The aim here is to find the biaxial strain in the (10-10) plane at which Te (P3_221) has a strain normal to the plane of 1.16 %, give or take 0.10 %, using calculations with LDA in CP2K. Only certain settings are open to the calculations here, namely -1, -0.5, +0.5 and +1 %.

The first run, at +1 %, gives -1.14 %.

At this point the value is too low. It is well established that a crystal that is stretched in a plane usually gets thinner across it, so -0.5 % is the sensible next step. It gives 0.59 %.

The linear estimate from the two latest runs is about -0.99 %. Running at -1 %, the nearest possible setting, gives 1.22 %.

That is within the tolerance, so the search stops here.